The task: find among 10 crystals of space group P3m1 one whose minimum optical phonon frequency is 22 cm⁻¹, within 3 cm⁻¹. I worked through the candidates one at a time with PET-OMAD-S in UPET.

I started from earlier calculations, which provide the mean nearest-neighbour distance of every candidate, as listed below.

```
candidate,mean nearest-neighbour distance (Å)
Zn3Hg3TeS5,2.3979
TaGaC2,2.0216
MgSiAs2,2.3837
ZrSi3Ge3C,2.2294
Al2InAsP2,2.4277
Hf2VCN2,2.1637
HfMoN,2.1479
Ge11Pb,2.4852
WSi3C4,1.9102
HfTiWC3,2.1859
```

In earlier results for crystals of space group P3m1, a larger mean nearest-neighbour distance is mostly paired with a lower minimum optical phonon frequency. I used that pattern to decide which candidate to try.

The first candidate is HfTiWC3, and its minimum optical phonon frequency comes out as 101 cm⁻¹. The result is above the target, so I picked Ge11Pb, whose mean nearest-neighbour distance is larger at 2.4852 Å. It gives 23 cm⁻¹. This is the crystal I was looking for, and the search ends after two runs.